### Finding the biaxial strain in the (001) plane at which GeSnO2 (P4/nmm) reaches a target mean nearest-neighbour distance

Target: a mean nearest-neighbour distance of 2.2092 Å for GeSnO2 (P4/nmm), with a tolerance of 0.0020 Å. We vary the biaxial strain in the (001) plane and calculate each case with rev-vdW-DF2 in VASP 6.6.1. Only 0, +1.5, +3 and +4.5 % are possible settings for a run here.

At 0 % the result is 2.1646 Å. So far the result is too low. The physics helps here: stretching a crystal usually moves its atoms apart. Following that, we run +1.5 % and obtain 2.1792 Å. The linear estimate from the last two runs is about +4.6 %. The nearest setting we can use is +4.5 %: 2.2093 Å. That is within the tolerance, so the search stops here.